### Dependence of the density of AlRh (CsCl type) on share of Rh replaced by Ru

The aim is the share of Rh replaced by Ru giving AlRh (CsCl type) a density of 8.119 g/cm³, within 0.008 g/cm³, found by r2SCAN calculations in the unnamed plane-wave code. Values exist only at 0, 25, 50, 75 and 100 %, with no intermediate settings.

The search starts at 25 %, with 8.161 g/cm³. This is too high, and the direction is not yet known, so a second run is made at 0 %, giving 8.171 g/cm³. Reversing direction, the next run at 50 % yields 8.118 g/cm³. This meets the target within the tolerance and concludes the search. Interpolation between the runs places the exact value of 8.119 g/cm³ at about 49.4 %.